# Search over biaxial strain in the (010) plane for a prescribed mean nearest-neighbour distance of NaAlAsI (Fmmm)

This section describes a search for the biaxial strain in the (010) plane at which the calculated mean nearest-neighbour distance of NaAlAsI (Fmmm) equals 2.768 Å within 0.001 Å. All runs used PBE as implemented in VASP. Runs are available at -1, -0.5, 0, +0.5 and +1 % and at no other settings.

Starting at 0 %, we obtain 2.771 Å. Given that stretching a crystal usually moves its atoms apart, and that the value found so far is too high, the search continues at -0.5 %. The result there is 2.768 Å. This lies within the tolerance, and the search ends here.